**Choice of share of P replaced by Sb to reach a specified maximum zone-centre vibration frequency for InP (zinc blende)**

This section determines, by PBEsol calculations in the unnamed code, the share of P replaced by Sb that brings the maximum zone-centre vibration frequency of InP (zinc blende) to 314 cm⁻¹ with a tolerance of 7 cm⁻¹. Only the settings 0, 25, 50, 75 and 100 % are available for these runs.

A first calculation at 50 % returns 284 cm⁻¹. Since the result falls short of the target and one run alone cannot indicate the direction, a second run at 25 % is made. This gives 296 cm⁻¹. The last step went the right way but not far enough, so the next run is at 0 %, further on. It gives 318 cm⁻¹. That lies within tolerance of the target of 314 cm⁻¹, and the search stops after three runs. Interpolation between the results puts the setting for exactly 314 cm⁻¹ at approximately 4.5 %.